Here the pressure serves as the setting to be tuned. The goal is a mean nearest-neighbour distance of 2.030 Å for LaAlO3 (cubic perovskite), within 0.002 Å, as calculated with PBE in Quantum ESPRESSO 7.5. The search is restricted to 0, 3, 6, 9 and 12 GPa, since runs are possible at these settings alone.

At 0 GPa, the result is 2.067 Å.

The last result was too high. The correction follows from the fact that pressure usually brings the atoms closer together. The next run was made at 6 GPa. This gave 2.046 Å.

The change was in the right direction but insufficient. The search continues at 9 GPa, which yields 2.037 Å.

A straight line through the last two runs reaches the target at about 11.3 GPa. The nearest available setting is 12 GPa, which gives 2.029 Å.

The result meets the target of 2.030 Å within the tolerance. No further run is needed, and the search ends after four runs.